Which of 9 crystals of space group I4_1md has a band gap of 0.624 eV, within 0.090 eV? Candidates were calculated one at a time using TPSS in VASP 6.6.1. Before these calculations, all structures were relaxed with PBEsol. Known values of the mean atomic mass for the candidates are tabulated below.

```
candidate,mean atomic mass (u)
GeSnO4,43
TaN,97
TaP,106
NbP,62
Ga2TeS2,66
SnSiO4,35
LuAgSeO,94
TaAs,128
NbAs,84
```

Earlier results for crystals of space group I4_1md showed that those with a higher mean atomic mass mostly had a smaller band gap. This trend was used to choose the next candidate.

Run one was done for SnSiO4 and gave 2.583 eV. With the result too high, the search moved to a higher mean atomic mass: LuAgSeO (94 u), which gave 0.724 eV. Drawing a straight line through the last two points gave a mean atomic mass of about 97 u. TaN, with 97 u, was nearest among those left and yielded 0.592 eV. The target of 0.624 eV was met by TaN, at 0.592 eV, after three runs.